For La2ScAlO6 (P4/mmm), we search for the pressure that brings the density to 6.089 g/cm³ within 0.008 g/cm³. Each run is a PBE calculation in CP2K 2026.2. We can run the calculation at 0, 1.5, 3 and 4.5 GPa, and at no other setting.

Our starting point is 4.5 GPa, which gives 6.141 g/cm³. The result so far is too high, and pressure raises the density. On that basis the search continues with 3 GPa, which returns 6.091 g/cm³. That is close enough to the target of 6.089 g/cm³, and the search stops after two runs.